Search among crystals that contain hafnium for a given formation energy

Goal: find which of 10 crystals that contain hafnium has a formation energy of -1.26 eV/atom, within 0.06 eV/atom. The formation energy is calculated for one candidate at a time with PBEsol in the unnamed code.

The table gives the mean atomic mass of each candidate, known in advance.

<table>
<tr><th>candidate</th><th>structure</th><th>mean atomic mass (u)</th></tr>
<tr><td>ZrHfTiN3</td><td>C2/m</td><td>59.93</td></tr>
<tr><td>SrSc2HfO6</td><td>Pmc2_1</td><td>45.20</td></tr>
<tr><td>ZrHf2C3</td><td>P-3m1</td><td>80.71</td></tr>
<tr><td>HfTiWC</td><td>R3m</td><td>105.55</td></tr>
<tr><td>Hf2TaSi2</td><td>P4/mbm</td><td>118.82</td></tr>
<tr><td>HfNb3N4</td><td>P-6m2</td><td>64.15</td></tr>
<tr><td>Zr2Hf4Ni3Pt3Ge6</td><td>Pmm2</td><td>116.31</td></tr>
<tr><td>ZrHf3C4</td><td>P4/mmm</td><td>84.34</td></tr>
<tr><td>Zr5HfN6</td><td>P2/m</td><td>59.89</td></tr>
<tr><td>Hf2CuAuSi4</td><td>P-4m2</td><td>91.23</td></tr>
</table>

Earlier results for crystals that contain hafnium show that those with a higher mean atomic mass mostly have a higher formation energy. This guides the choice.

ZrHfTiN3 is calculated first and gives -1.87 eV/atom. That is below the target, so the next candidate should have a higher mean atomic mass: ZrHf2C3, whose mean atomic mass is 80.71 u. It gives -0.98 eV/atom. That is too high, so the next candidate should have a lower mean atomic mass: HfNb3N4, with 64.15 u, which gives -1.44 eV/atom. Search closed without a match. The results so far and the search rule put the wanted mean atomic mass between 64.15 u and 80.71 u, but no untried candidate falls in that range. Closest: HfNb3N4, at -1.44 eV/atom.